Which of the crystals that contain hydrogen has the wanted volume per atom

This search covers 10 crystals that contain hydrogen. The target volume per atom is 10.57 Å³, with a tolerance of 0.30 Å³. One candidate at a time is calculated with PBE+D3(BJ), using the unnamed plane-wave code. The table below lists the mean atomic mass of each candidate. These values are already known.

| candidate | mean atomic mass (u) |
|---|---|
| H2Se (P4mm) | 27.0 |
| LiH (rock salt) | 4.0 |
| MgPH6NO5 (Pmn2_1) | 11.1 |
| H18C8N4O5 (C2) | 7.2 |
| HCO2 (Pbca) | 11.3 |
| HfHS2 (P-3m1) | 60.9 |
| H4C2O (P2_1/c) | 6.3 |
| BaAlSiH (P3m1) | 48.4 |
| H7C2SN (Cc) | 7.0 |
| CdH4C4N2Cl2 (P-1) | 20.3 |

Earlier results for crystals that contain hydrogen show a pattern. Those with a higher mean atomic mass mostly have a larger volume per atom. This guides our choice among them.

First, MgPH6NO5 is calculated. Its volume per atom is 8.41 Å³.

The value is too low. We therefore choose a crystal with a higher mean atomic mass. That crystal is CdH4C4N2Cl2, with 20.3 u. It gives 14.19 Å³.

Drawing a straight line through the two latest results gives a mean atomic mass of about 14.5 u. The nearest candidate left is HCO2, with a mean atomic mass of 11.3 u. Its result is 9.81 Å³.

The search ends here without a match. The results so far, together with the rule that guided the search, place the wanted mean atomic mass between 11.3 u and 20.3 u. None of the untried candidates has a mean atomic mass in that range. The closest result was that of HCO2, at 9.81 Å³.